We search for the pressure at which the density of GaCu6Sb (Pmm2) reaches 9.584 g/cm³ within 0.050 g/cm³, using SevenNet-0 calculations in SevenNet. The available settings are limited to 0, 5, 10 and 15 GPa.

Our starting point is 0 GPa, with a result of 8.662 g/cm³.
The current value is too low. Since pressure raises the density, the next run uses 10 GPa and gives 9.328 g/cm³.
A straight line through the last two runs reaches the target at about 13.8 GPa. The nearest available setting is 15 GPa, which gives 9.577 g/cm³.
This lies within the tolerance of the target, and the search ends here.